At what share of Sc replaced by In does the formation energy of YSc2N3 (Cmcm) reach −1.24 eV/atom, within 0.07 eV/atom? Calculations with r2SCAN in the unnamed code answer this. The choice of setting is limited to 0, 25, 50, 75 and 100 %.

The first run, at 25 %, gives −1.62 eV/atom. The result lies below the target. Which way to move is not yet clear, so a second run follows at 75 %. It gives −0.95 eV/atom. Assuming a straight line through the last two runs, the target falls at about 53 %. The nearest setting, 50 %, gives −1.28 eV/atom. The target is −1.24 eV/atom, and this result lies within the tolerance. We stop here.